## Identification of a crystal with a given shear modulus among crystals of space group Cmcm

This entry searches 8 crystals of space group Cmcm for a shear modulus of 34.5 GPa, allowing a deviation of 3.0 GPa. Each candidate is calculated separately with PET-OMat-S in UPET 0.3.1.

The table below gives, for each candidate, the mean nearest-neighbour distance obtained in earlier calculations.

```
candidate  mean nearest-neighbour distance (Å)
Al2Ru                                    2.590
MgMn2Se3                                 2.730
Hf3CN2                                   2.273
K4Sb3                                    3.313
HgPdSi2                                  2.571
Ge3Pb                                    2.559
K4Bi3                                    3.434
Fe2CoPt                                  2.470
```

Among crystals of space group Cmcm, a larger mean nearest-neighbour distance has generally gone together with a lower shear modulus in earlier results, and the search makes use of this.

The search begins with K4Bi3. Its shear modulus is calculated to be 7.4 GPa. Since the value is too low, K4Sb3 is calculated next, its mean nearest-neighbour distance (3.313 Å) being smaller. The result is 8.9 GPa. As the result falls short of the target, the next candidate should have a smaller mean nearest-neighbour distance. Al2Ru, with 2.590 Å, gives 86.1 GPa. Being too high, this result points to a crystal with a larger mean nearest-neighbour distance. The choice falls on MgMn2Se3 (2.730 Å), which yields 25.3 GPa. The search ends without a match. From the results so far and the rule that guided the search, the wanted crystal should have a mean nearest-neighbour distance between 2.590 Å and 2.730 Å. None of the untried candidates falls in that range. The closest result was that of MgMn2Se3, at 25.3 GPa.